The aim is to find the biaxial strain in the (001) plane at which the maximum zone-centre phonon frequency without LO shift of LiInO2 (I4_1/amd) reaches 618 cm⁻¹, within 5 cm⁻¹. Calculations with PBE+D3 in SIESTA 5.4.2 answer this. The calculations are available only at the following settings: -3.6, -2.4, -1.2 and 0 %.

At 0 %, the result is 533 cm⁻¹. The first run was made at an extreme setting. Its result was too low. This left only the settings on one side as candidates. The next choice was -2.4 %, which gave 616 cm⁻¹. This value is within the tolerance. The search ends after two runs.